This entry tracks a search for the strain along [001] under uniaxial stress that brings the density of Ta3Si (P4_2/n) to 14.08 g/cm³, within 0.01 g/cm³, using r2SCAN calculations in the unnamed plane-wave code. Bear in mind that we can only look at -1.6, -0.8, 0, +0.8 and +1.6 %, since those are the settings for which runs can be done here.

At +1.6 %, the starting point, the result is 14.03 g/cm³. The value so far is too low. Since stretching a crystal usually lowers its density, the next setting to try is 0 %, which gives 14.12 g/cm³. A straight-line estimate through the last two runs lands at about +0.71 %. Since +0.8 % is the nearest available setting, that was run next, giving 14.08 g/cm³. That meets the target within the tolerance, which ends the search after three runs.